The question was at which biaxial strain in the (100) plane the mean nearest-neighbour distance of GaInSbAs (Pmm2) reaches 2.6263 Å, within 0.0010 Å. We answered it with PBE calculations in CP2K 2026.2. Only the settings -0.8, 0, +0.8 and +1.6 % were available for the runs.

The first run, at +1.6 %, gave 2.6537 Å.

Because stretching a crystal usually moves its atoms apart and the last result was too high, the next setting followed directly: +0.8 %. Its run gave 2.6440 Å.

Drawing a straight line through the last two results put the target near −0.66 %. The closest setting we could use was −0.8 %. It gave 2.6262 Å.

The value was within the tolerance, so we stopped after three runs.